The question is which thickness of a film with (110) faces brings the surface energy of ZrN (rock salt) to 2.64 J/m², within 0.01 J/m². Calculations with PBE in CP2K 2026.2 answer it. Runs are possible only at 4.9, 6.5, 8.1 and 9.8 Å.

Starting at 4.9 Å yields 2.70 J/m².

The first setting lay at the edge of the range. The resulting value was too high. The search could only continue in one direction. It continued with 8.1 Å. The value there is 2.64 J/m².

This is close enough to 2.64 J/m². The search is complete.